We want the density of ScAuCl4 (C2/m) to come to 5.091 g/cm³, give or take 0.050 g/cm³, and we look for the pressure that does this. Each run is a PBE+D3(BJ) calculation in VASP 6.6.1. Our choice is restricted to 0, 1.5, 3 and 6 GPa, because these are the only settings at which a run can be done.

We start at 0 GPa and obtain 4.077 g/cm³. The value so far is too low. Since pressure raises the density, the next run uses 1.5 GPa, which gives 4.504 g/cm³. A straight line through the last two runs reaches the target at about 3.6 GPa. The nearest setting available is 3 GPa, and it gives 4.755 g/cm³. A linear estimate from the last two runs puts the target near 5.0 GPa. We run at 6 GPa, the closest available setting, and get 5.113 g/cm³. This matches the target of 5.091 g/cm³ within the tolerance, so the search stops after four runs.

For reference, all of these runs are collected here in the order they were carried out.

| pressure (GPa) | density (g/cm³) |
|---|---|
| 0 | 4.077 |
| 1.5 | 4.504 |
| 3 | 4.755 |
| 6 | 5.113 |